For GdRu2Ge2 (I4/mmm), we ask which biaxial strain in the (001) plane gives a volume per atom of 17.53 Å³, with a tolerance of 0.02 Å³, and answer it with PBEsol runs in VASP. Runs can be performed at -1, -0.5, 0, +0.5 and +1 %, but not at any intermediate setting.

Our first run is at +1 % and gives 17.65 Å³.

The result so far is too high. Since stretching a crystal usually gives it more volume, we move to +0.5 %, which gives 17.56 Å³.

The trend is right but the step was too short, so we run at 0 % and get 17.47 Å³.

We close the search with +0.5 % as the best setting, at 17.56 Å³, though it is outside the tolerance. The target of 17.53 Å³ lies between the results for the neighbours 0 % and +0.5 %, and a straight line between them meets it at about +0.33 %.

For reference, all of these runs are collected below in the order they were carried out.

```
strain (%)  volume per atom (Å³)
1                          17.65
0.5                        17.56
0                          17.47
```